## Finding the biaxial strain in the (001) plane that gives Si5GeN8 (Pm) a target band gap

Using GFN1-xTB in tblite 0.8.0, the biaxial strain in the (001) plane was adjusted from run to run to bring the band gap of Si5GeN8 (Pm) to 3.843 eV, within 0.010 eV. The available settings are limited to -1.5, -0.75, 0, +0.75 and +1.5 %.

A first calculation at 0 % returns 3.915 eV. The value is above the target. With only one point the direction is unclear, so +0.75 % is tried next, giving 3.843 eV. This meets the target within the tolerance, and the search finished after two runs.